Calculations with PBE in the unnamed plane-wave code are used to identify which of 8 films that contain magnesium has a surface energy of 0.81 J/m², within 0.03 J/m². The candidates are treated one at a time.

Values of the mean nearest-neighbour distance, known from earlier calculations, are tabulated below for all candidates.

| candidate | crystal structure | film | mean nearest-neighbour distance (Å) |
|---|---|---|---|
| MgSnO3(11-20) | R-3 | 5.3 Å | 2.0151 |
| SrMgO2(001) | Pnma | 11.4 Å | 2.1012 |
| Mg4SiGe(101) | P4/mmm | 14.5 Å | 2.7334 |
| MgO(11-20) | wurtzite | 8.3 Å | 1.9463 |
| MgZn3O4(11-20) | P3m1 | 4.9 Å | 1.9165 |
| MgPb(10-10) | R-3m | 9.3 Å | 3.0467 |
| MgZn2O3(010) | Cmc2_1 | 17.0 Å | 1.9565 |
| MgTiO3(0001) | R-3 | 18.7 Å | 1.8864 |

Earlier results for films that contain magnesium show that those with a larger mean nearest-neighbour distance mostly have a lower surface energy. This guides the choice of candidates.

1. The first candidate is Mg4SiGe(101), whose surface energy comes out as 0.57 J/m².
2. With the value too low, MgSnO3(11-20) is chosen next for its smaller mean nearest-neighbour distance of 2.0151 Å. Its result is 1.21 J/m².
3. As the value exceeds the target, the next candidate is chosen with a larger mean nearest-neighbour distance. This is SrMgO2(001) (2.1012 Å), which yields 1.01 J/m².

After three runs, no crystal satisfying the criterion has been found. The results obtained and the rule that directed the search indicate a mean nearest-neighbour distance in the range from 2.1012 Å to 2.7334 Å for the wanted crystal. No candidate that has not yet been tried lies in this range. The nearest value recorded is 1.01 J/m², for SrMgO2(001).